We look for a mean nearest-neighbour distance of 1.80 Å, within 0.04 Å, among 12 crystals of four elements. The mean nearest-neighbour distance is calculated with MACE-MPA-0 in MACE, one candidate at a time. We do not need to calculate the mean atomic mass. It is known for all candidates:

| candidate | mean atomic mass (u) |
|---|---|
| Fe3Co4Ni2Si3 (P-3m1) | 50 |
| Al2Ga3As3N2 (R3m) | 52 |
| ScAlIn2N4 (P4mm) | 45 |
| TiW2MoSi8 (P-1) | 61 |
| AlGa4BN6 (Cm) | 33 |
| LiScHf2O6 (Pmm2) | 50 |
| ZnCo3Ni3Pd (P4mm) | 66 |
| LaGdPd2Sb4 (P4mm) | 125 |
| BaNa3Sr2P3 (Amm2) | 53 |
| CdCuSeS (Pmm2) | 72 |
| ZrHfNb2Se8 (P2/m) | 91 |
| Ga3In3Sb2N4 (Cm) | 71 |

We can lean on earlier results for crystals of four elements. In those, crystals with a higher mean atomic mass mostly had a larger mean nearest-neighbour distance. The choice follows this trend. Our first calculation is for ZrHfNb2Se8. It gives 2.75 Å. This is too high, so we go to a crystal with a lower mean atomic mass. That is AlGa4BN6, with 33 u. Its result is 1.81 Å. It meets the target within the tolerance. We have found our crystal.